Li13Sn5 (P-3m1): choosing the pressure to reach a target lattice parameter c

This section describes a search: at which pressure does the lattice parameter c of Li13Sn5 (P-3m1) come to 16.1544 Å, within 0.0500 Å? The calculations were done with PBEsol, using the unnamed code. The choice is limited to 0, 3, 6 and 9 GPa. Runs at other settings are not possible.

Our starting point is 0 GPa, which gives 16.8905 Å. The result so far is too high, and pressure usually shortens the lattice parameters. On that basis the search continues with 3 GPa, which returns 16.4730 Å. The last two points, joined by a straight line, suggest about 5.3 GPa. We take the nearest available setting, 6 GPa, which gives 16.1632 Å. This meets the target of 16.1544 Å within the tolerance, so no further runs are needed.